Biaxial strain in the (100) plane and the band gap of NaSbBr2Cl2 (Pm)

At which biaxial strain in the (100) plane does the band gap of NaSbBr2Cl2 (Pm) come to 3.27 eV, within a tolerance of 0.01 eV? This is established through calculations with PBE0@PBE using GPAW. The atomic positions and cell shapes were taken from earlier relaxations carried out with PBE+D3(BJ). Results can be obtained at 0, +1, +2 and +3 %, and at no other settings.

At +1 %, the first run produces a value of 3.20 eV. The value falls short of the target, but one run gives no indication of the direction to take. A second run at +3 % gives 3.06 eV.

A straight line through the last two runs reaches the target at about 0.0 %. The nearest available setting is 0 %, which gives 3.27 eV. The result is therefore close enough to the target of 3.27 eV, and the search ends after three runs.